The task is to find out at which biaxial strain in the (0001) plane the density of CrSe2 (P6_3/mmc) equals 6.451 g/cm³, within 0.020 g/cm³, using calculations with LDA in CP2K. The available settings are -2, -1, 0, +1 and +2 %, and runs can only be done at these values.

For a start, we try 0 %, which gives 6.487 g/cm³.

The current result is too high. We can use what we know, namely that stretching a crystal usually lowers its density, to pick +2 % as the next setting. It gives 6.312 g/cm³.

Since the results at 0 % and +2 % are on either side of the target, we pick +1 %, between the two. This gives 6.398 g/cm³.

So the search ends without a match. The target, 6.451 g/cm³, lies between the results of the neighbouring settings 0 % and +1 %, and neither is close enough. Of the two, 0 % comes closest with 6.487 g/cm³. If we join the two results with a straight line, it crosses the target at about +0.4 %.